This search looked for the biaxial strain in its plane that gave GeSnI4 (single layer) an ionisation energy of 5.873 eV, within 0.009 eV. The ionisation energy was calculated with PBE+D3(BJ), using VASP. Before these calculations, all structures had been relaxed with PBE. We were able to run the calculations at -1.5, -0.75, 0, +0.75 and +1.5 % and at no other settings.

The search began at 0 %, with a result of 5.823 eV. The value was below the target. Since one run could not show the direction, a second run was made at +1.5 %, which gave 5.914 eV. A linear estimate based on the last two runs gave about +0.82 %. The run at the nearest available setting, +0.75 %, gave 5.868 eV. Since this lay within the tolerance, no further runs were needed, and three runs had been made in total.